## Ge6SnC (P3m1): steering its mean nearest-neighbour distance with the strain along [0001] under uniaxial stress

Calculations with PBEsol in GPAW 26.7.0 are used to find the strain along [0001] under uniaxial stress at which the mean nearest-neighbour distance of Ge6SnC (P3m1) comes to 2.314 Å, within 0.001 Å. The available runs cover 0, +1, +2 and +3 % and nothing in between.

A first run at +2 % returns 2.311 Å.

It is known that stretching a crystal usually moves its atoms apart. With the current value too low, the search moves to +3 % and obtains 2.315 Å.

This result falls inside the tolerance, and the search stops here.